Worked exercise: using PBEsol in Quantum ESPRESSO, determine the thickness of a film with (100) faces for which the density of states near the Fermi level of HfTiN (Cmmm) equals 0.661 states/eV per atom to within 0.009 states/eV per atom. Only the settings 3.5, 7, 10.4 and 13.9 Å can be computed. Intermediate values are not available.

At 7 Å the calculation gives 0.706 states/eV per atom. This is too high, and a single run cannot tell us which way to go, so a second run is made at 13.9 Å. It gives 0.601 states/eV per atom. Since the target falls between the values found at 7 Å and 13.9 Å, we try 10.4 Å, which sits between them, and obtain 0.662 states/eV per atom. This lies within the tolerance, so we are finished after three runs.